Matching a required Young's modulus within a set of crystals that contain magnesium

From 12 crystals that contain magnesium, a crystal is to be identified whose Young's modulus is 136.98 GPa, within 5.00 GPa. The Young's modulus is obtained one candidate at a time from MACE-MPA-0 calculations in MACE.

Earlier calculations give the following values of mean nearest-neighbour distance for the candidates.

| candidate | mean nearest-neighbour distance (Å) |
|---|---|
| Mg3ZnCd2O6 (P1) | 2.022 |
| MgCl2 (I-42d) | 2.372 |
| Mg3CdSiSnO8 (R3m) | 1.908 |
| Ca8MgCdSe10 (P3m1) | 2.852 |
| MgHgS2 (R3m) | 2.502 |
| MgZn2CdSe4 (P3m1) | 2.537 |
| MgO (zinc blende) | 1.993 |
| MgTiCu2O4 (C2/m) | 1.888 |
| MgCd3Te4 (P3m1) | 2.859 |
| Mg3Zn2O5 (C2/m) | 2.130 |
| MgZn4CdO6 (Cmmm) | 2.131 |
| Mg2CdP2 (P-4m2) | 2.629 |

The choice is guided by earlier results for crystals that contain magnesium: where the mean nearest-neighbour distance is larger, the Young's modulus mostly takes a smaller value.

The search begins with MgCl2. Its Young's modulus is calculated to be 8.88 GPa.

The result lies below the target. The next choice is therefore MgTiCu2O4, whose mean nearest-neighbour distance of 1.888 Å is smaller. Its result is 139.41 GPa.

This crystal therefore satisfies the condition, and the search ends after two runs.